Which pressure gives Ru (hcp) a basal-plane product of resistivity and mean free path of 5.110 ×10⁻¹⁶ Ω m², within 0.005 ×10⁻¹⁶ Ω m²? Each run is a PBEsol calculation in VASP 6.6.1. Only the settings 0, 2.5, 5 and 10 GPa are open for runs.

Initial setting 5 GPa gives 5.084 ×10⁻¹⁶ Ω m². Too low. One run does not show which way to go, so a second run is made at 2.5 GPa: 5.110 ×10⁻¹⁶ Ω m². That lies close enough to the target of 5.110 ×10⁻¹⁶ Ω m², and the search stops here after two runs.